This search looked for the share of Zr replaced by Hf that brought the shear modulus of ZrC (rock salt) to 145.54 GPa, with a tolerance of 0.80 GPa, using PET-OMAD-S in UPET. The workflow allowed runs at 0, 25, 50, 75 and 100 % and at no other settings.

The first run, at 0 %, gave 141.10 GPa.

A value that was too low came from the first run, which had used the setting at the end of the range. The search therefore continued with 25 % on the only side left, and this run gave 143.14 GPa.

A linear estimate from the last two runs put the target at about 54 %, so the next run was made at the nearest available setting, 50 %. It gave 147.35 GPa.

Between the neighbouring settings 25 % and 50 % the result crossed the target of 145.54 GPa, but neither setting gave a value within the tolerance, so no setting was found. The closest was 50 % at 147.35 GPa. On a straight line between the two results, the target was reached at about 39 %.